### Searching crystals that contain nitrogen for a target density

The question here is which of 10 crystals that contain nitrogen has a density of 4.4 g/cm³, to within 0.3 g/cm³. We calculate the density for one candidate at a time with BLYP in VASP. The table below gives the mean atomic mass of each candidate, which is already known.

```
candidate	structure	mean atomic mass (u)
TaNbCN	P4/mmm	75
ZrHf3N4	Pmmm	85
HfMoCN	R3m	75
B2PN	P3m1	17
TiMoCN	R3m	42
YSc4N5	I4/mmm	34
HfW2N	Cmmm	140
Al2PN	R-3m	25
HfTi2N	Cmmm	72
Al2GaN3	P-3m1	28
```

Among crystals that contain nitrogen, a higher mean atomic mass has mostly gone with a higher density in earlier results. We use this to choose the next candidate.

We start with ZrHf3N4, which gives 11.6 g/cm³. Since the value is too high, a crystal with a lower mean atomic mass comes next. That is Al2PN, at 25 u, and it yields 3.3 g/cm³. The linear estimate from the last two results is a mean atomic mass of about 33 u. The closest remaining candidate is YSc4N5, at 34 u, which gives 4.5 g/cm³. This crystal is the one sought, which ends the search after three runs.